**Screening silver-doped crystals by change in volume per atom**

Our goal is a change in volume per atom of 5.4 %, within 0.2 %, among 15 silver-doped crystals. We run MACE-MPA-0 in MACE 0.3.16 on one candidate at a time.

We start from the distance to the site's neighbours of each candidate, which earlier calculations provide. The table shows the values.

```
candidate   crystal structure                      defect  mean distance to neighbours (Å)
SiC                    P6_3mc  Ag-doped, cell of 32 atoms                             2.12
K2MnTe2                  Ibam  Ag-doped, cell of 30 atoms                             2.89
Cu2HgSiTe4              I-42m  Ag-doped, cell of 32 atoms                             2.77
Cu3Sn                P6_3/mmc  Ag-doped, cell of 24 atoms                             2.79
Ti2Cu                  I4/mmm  Ag-doped, cell of 27 atoms                             2.82
ZnMoO4                   P2/c  Ag-doped, cell of 24 atoms                             2.26
Mg3Zn2CdO6               P3m1  Ag-doped, cell of 36 atoms                             2.29
Al8CdCu3                 Cmmm  Ag-doped, cell of 24 atoms                             2.65
ZrO2                 P4_2/nmc  Ag-doped, cell of 24 atoms                             2.08
HfSiO4                   Cmmm  Ag-doped, cell of 24 atoms                             2.17
CaPdBr6                   R-3  Ag-doped, cell of 32 atoms                             2.71
CuPt                     R-3m  Ag-doped, cell of 32 atoms                             2.73
SiGeO4                   Cmmm  Ag-doped, cell of 24 atoms                             2.03
Lu2CdS4                spinel  Ag-doped, cell of 28 atoms                             2.60
FeNi6Pt                 Fm-3m  Ag-doped, cell of 32 atoms                             2.58
```

Among silver-doped crystals, a larger distance to the site's neighbours mostly goes with a smaller change in volume per atom, according to earlier results. That helps us decide which candidate to try.

We start with Ag-doped CaPdBr6, which gives 1.3 %. We are below the target. The next crystal, Ag-doped SiGeO4, has a smaller distance to the site's neighbours (2.03 Å) and gives 5.3 %. This is the crystal we were looking for, so the search stops here.